### Locating a given transverse speed of sound among crystals of three elements

This record addresses the following question: which of 9 crystals of three elements has a transverse speed of sound of 2.396 km/s, within 0.080 km/s? The transverse speed of sound is calculated for one candidate at a time with PET-OMat-S in UPET. Listed below is the mean atomic mass of each candidate, which is known beforehand.

```
candidate,mean atomic mass (u)
NiPd2Sn (P4/mmm),97.6
Al2NiAg (P-6m2),55.1
Co2AuSn (P4/mmm),108.4
WMo2C3 (Cm),68.6
ScInN2 (Amm2),46.9
Mg5Se2S3 (R3m),37.6
FeNiAu2 (P4/mmm),127.1
GaIn2N3 (P3m1),56.9
CoCu2Ag (P3m1),73.5
```

In earlier results for crystals of three elements, the transverse speed of sound was mostly lower when the mean atomic mass was higher. This tendency is used to select among the candidates.

The search starts with FeNiAu2, which gives 1.573 km/s.

This result is too low. A crystal with a lower mean atomic mass is therefore next. This is NiPd2Sn, with a mean atomic mass of 97.6 u. It gives 2.347 km/s.

The search therefore ends with this crystal, having required two runs in total.